## Finding the strain along [010] under uniaxial stress that brings Ga (Cmce) to a chosen mean nearest-neighbour distance

At which strain along [010] under uniaxial stress does the mean nearest-neighbour distance of Ga (Cmce) reach 2.5096 Å, within 0.0020 Å? Calculations with PBEsol in GPAW answer this. Each candidate setting must come from this list: 0, +0.8, +1.6 and +2.4 %.

The first run, at 0 %, gives 2.4951 Å. The value so far is too low. Since stretching a crystal usually moves its atoms apart, the next run moves to +1.6 %, which gives 2.5140 Å. With 0 % and +1.6 % on either side of the target, we choose +0.8 % between them and obtain 2.5040 Å. The target of 2.5096 Å lies between the results for +0.8 % and +1.6 %, two neighbouring settings, yet neither result falls within the tolerance. The closer one is +1.6 %, with 2.5140 Å. A straight line between the two results reaches the target at about +1.25 %.